I want to find the pressure at which the minimum direct gap of H4SeC7 (Pbca) reaches 1.98 eV, within 0.02 eV, using rVV10 calculations in the unnamed plane-wave code. My runs have to be done at one of 0, 1, 2 and 4 GPa.

Run 1 at 0 GPa: 2.39 eV. My starting point was already at the end of the range, and the result there was too high. That leaves only one direction to go, so the next run was 1 GPa, which gave 2.26 eV.

By a straight line through the last two results, the target lies at about 3.2 GPa. I ran the nearest setting, 4 GPa, and got 1.99 eV. This is within tolerance, so the search ends after three runs.